Which of 13 crystals of space group Pm has a longitudinal speed of sound of 4.506 km/s, within 0.100 km/s? The longitudinal speed of sound is calculated with SevenNet-0 in SevenNet, one candidate at a time. From previous calculations, the mean nearest-neighbour distance of each candidate is as follows.

| candidate | mean nearest-neighbour distance (Å) |
|---|---|
| ZrHfTa2O8 | 2.05 |
| Pt3IrSi3Ge | 2.45 |
| CuPb3Te2Se2 | 2.78 |
| Zr4Pt3RuSi4 | 2.58 |
| Al3GaSbAs2P | 2.46 |
| Al2GaInO6 | 1.88 |
| CoPdSi | 2.33 |
| PtPb3Te2Se2 | 2.78 |
| MgZn6CdO8 | 2.01 |
| Zr3NiSi4 | 2.48 |
| Al4NiPtIr2 | 2.54 |
| Ni3IrSi4 | 2.33 |
| Be7HgTe8 | 2.47 |

Earlier results for crystals of space group Pm show that those with a larger mean nearest-neighbour distance mostly have a lower longitudinal speed of sound. Used this to choose the next candidate.

First candidate: CoPdSi, longitudinal speed of sound 5.408 km/s. The value is too high, so the next pick has a larger mean nearest-neighbour distance. Al4NiPtIr2, with 2.54 Å, gives 4.438 km/s. This crystal meets the target of 4.506 km/s. Search ended after two runs.